How the formation energy of Hf3Co2Si3 (Cmcm) depends on share of Co replaced by Ni

We want the share of Co replaced by Ni at which Hf3Co2Si3 (Cmcm) has a formation energy of -0.84 eV/atom, give or take 0.01 eV/atom. I used r2SCAN+rVV10 in the unnamed plane-wave code to find it. I can only run it at 0, 25, 50, 75 and 100 %.

At 75 %, the first result is -0.90 eV/atom. The result falls short of the target. One run can't tell me which way to move, so I tried 100 % as well. It came out at -0.92 eV/atom.

That step went the wrong way. So I tried 25 %, on the other side. It gives -0.86 eV/atom. Still short of the target, though in the right direction. At 0 % the result is -0.84 eV/atom. That is within the tolerance, so the search stops here.